Locating a target value of maximum zone-centre phonon frequency without LO shift among crystals that contain lithium

This section describes a search among 14 crystals that contain lithium for a maximum zone-centre phonon frequency without LO shift of 450.3 cm⁻¹ (tolerance 20.0 cm⁻¹). Candidates were calculated sequentially with SevenNet-0 in SevenNet 0.13.0.

The candidates and their known mean atomic mass are as follows.

| candidate | structure | mean atomic mass (u) |
|---|---|---|
| LiAlSn2O6 | P4/mmm | 36.73 |
| LiAlO2 | R-3m | 16.48 |
| LiZnPO4 | Pnma | 23.90 |
| LiCoO2 | R-3m | 24.47 |
| LiLaTi2O6 | Amm2 | 33.76 |
| Li3ZnCo2O6 | C2/m | 25.00 |
| LiTaSe2 | P6_3/mmc | 86.46 |
| LiCuAgS2 | I-4m2 | 48.50 |
| LiAuF6 | R-3 | 39.74 |
| Li2Ga2TeO3 | C2 | 41.12 |
| Li6GaIn5 | P3m1 | 57.12 |
| CsLiSO | P3m1 | 46.98 |
| KLiNb2O6 | R3 | 32.78 |
| KLiSO | P3m1 | 23.52 |

Among crystals that contain lithium, a higher mean atomic mass has in earlier results mostly gone with a lower maximum zone-centre phonon frequency without LO shift. The selection of candidates was guided accordingly.

The first candidate is LiZnPO4, for which the maximum zone-centre phonon frequency without LO shift comes out at 1074.8 cm⁻¹. As the result exceeds the target, we turned to LiTaSe2, whose mean atomic mass is higher (86.46 u). The calculated value is 224.9 cm⁻¹. As the result falls short of the target, we turned to LiCuAgS2, whose mean atomic mass is lower (48.50 u). The calculated value is 462.6 cm⁻¹. This crystal meets the requirement, and no further candidates were examined.